Searching crystals that contain lanthanum for a target formation energy

Which of 15 crystals that contain lanthanum has a formation energy of −0.92 eV/atom, within 0.09 eV/atom? The formation energy is calculated for one candidate at a time. The calculations use PBEsol in VASP 6.6.1. The table below shows the volume per atom for each candidate. These values come from earlier calculations.

| candidate | structure | volume per atom (Å³) |
|---|---|---|
| SrLaCu4Si4 | Cmmm | 16.73 |
| LaRh3B2 | P6/mmm | 13.36 |
| La2ZnPbO6 | P4/mmm | 13.63 |
| LaPdPb2 | P4/mmm | 25.09 |
| La3In4Cl | I4/mcm | 27.05 |
| Ba2LaCo3O7 | Pmmm | 13.19 |
| La4B2NO4 | Cm | 14.13 |
| LaCd2SbO6 | R-3 | 14.04 |
| La2ScNiO6 | P4/mmm | 11.93 |
| LaCuTe2 | R-3m | 27.63 |
| La3In4BiO12 | Pm | 13.88 |
| La2CoSiO6 | P4/mmm | 10.73 |
| LaTaPb2O6 | Fm-3m | 15.79 |
| LaYTa2O8 | Cm | 15.75 |
| La4NiCuO8 | Cmmm | 13.93 |

Among crystals that contain lanthanum, a larger volume per atom mostly goes with a higher formation energy. Earlier results show this. We use it to pick the next candidate. Start with LaYTa2O8. The calculation gives −3.24 eV/atom. This lies below the target. A larger volume per atom should help. LaCuTe2 is taken next, with a volume per atom of 27.63 Å³. The result is −0.75 eV/atom. A linear estimate points to a volume per atom of roughly 26.82 Å³. Of the remaining crystals, La3In4Cl is closest, with 27.05 Å³. The calculation gives −0.92 eV/atom. This is the crystal we were looking for.